Which of 10 crystals that contain arsenic has a band gap of 1.5 eV, within 0.2 eV? Calculations in the unnamed code with r2SCAN+D3(BJ)-ATM answer this, one candidate after another. The structures used here were not relaxed with the same method. Their relaxation had been done with r2SCAN. We know the mean atomic mass of each candidate in advance. The table shows these values.

```
candidate,structure,mean atomic mass (u)
Ba3As2O8,R-3m,53.06
In5As3N2,R3m,82.69
GaIn4Sb3As2,Cm,104.41
Ga3Sb2As,Imm2,87.94
AlGa2AsP2,P3m1,50.55
In4As2PN,Cm,81.76
Nb4As3P,Cm,78.42
Al2In3As5,R3m,77.30
AlInBAs3,Cm,62.90
KNa2AsO4,I-42m,28.00
```

Among crystals that contain arsenic, a higher mean atomic mass mostly goes with a smaller band gap. Earlier results show this. We use it to choose the next candidate.

First, GaIn4Sb3As2 is calculated. Its band gap is 0.0 eV. Since the result is too low, the next candidate has a lower mean atomic mass. It is Ga3Sb2As, whose mean atomic mass is 87.94 u. The calculation gives 0.3 eV. The result is too low. The search moves to a lower mean atomic mass. The next candidate is Nb4As3P, at 78.42 u. It yields 0.0 eV. The value for Nb4As3P went away from the target. This contradicts the rule of thumb. The mean atomic mass is only part of the picture. The search goes on from here. Since the result is too low, the next candidate has a lower mean atomic mass. It is AlInBAs3, whose mean atomic mass is 62.90 u. The calculation gives 0.6 eV. The value is too low. We therefore choose a crystal with a lower mean atomic mass. That crystal is AlGa2AsP2, with 50.55 u. It gives 1.6 eV. This crystal meets the target within the tolerance. No further candidates are needed.